# Finding the pressure that gives Zr3Ti2O10 (I4/mmm) the wanted density

Goal: the pressure that brings the density of Zr3Ti2O10 (I4/mmm) to 5.64 g/cm³, within 0.01 g/cm³. Each run is a calculation with PBE in VASP 6.6.1. Runs are possible only at the following settings: 0, 1.5, 3 and 4.5 GPa.

The first run, at 0 GPa, gives 5.58 g/cm³. The value so far is too low. Since pressure raises the density, the next run moves to 3 GPa, which gives 5.65 g/cm³. The target of 5.64 g/cm³ is now met within the tolerance, so the search ends after two runs. An interpolation between runs gives about 2.57 GPa for exactly 5.64 g/cm³.